Here, 12 crystals that contain carbon are candidates. One of them should have an elastic constant C33 of 538.7 GPa, within 20.0 GPa. The candidates are calculated one by one with PET-OMat-S, using UPET.

Values of formation energy from earlier calculations are available for all candidates. They are shown here.

```
candidate        formation energy (eV/atom)
LiScC2 (P4/nmm)                      -0.345
Hf5Ti3C4 (P3m1)                      -0.621
Ti2TaC2N (I4mm)                      -1.118
Hf2TiC3 (P-3m1)                      -0.924
Si12SnC3 (P3m1)                       0.284
MoSnPbC (P3m1)                        0.884
ScTaC2 (R-3m)                        -0.736
TiAlC2 (R-3m)                        -0.106
HfNbAlC (P-3m1)                      -0.626
SnC (P6_3mc)                          0.744
Ta3Mo3C4 (P3m1)                      -0.315
CdHgC2S6 (R-3)                        0.150
```

It has been found for crystals that contain carbon that, where the formation energy is higher, the elastic constant C33 is mostly lower. This guides the search.

For Hf5Ti3C4, taken first, an elastic constant C33 of 215.1 GPa is found.

Too low a value is found. Next comes Hf2TiC3, whose formation energy is lower, at -0.924 eV/atom. The result is 433.4 GPa.

The last two results are joined by a straight line. It meets the target near a formation energy of -1.070 eV/atom. So Ti2TaC2N is taken, at -1.118 eV/atom, and gives 540.4 GPa.

The target of 538.7 GPa is met by this crystal. The search stops here.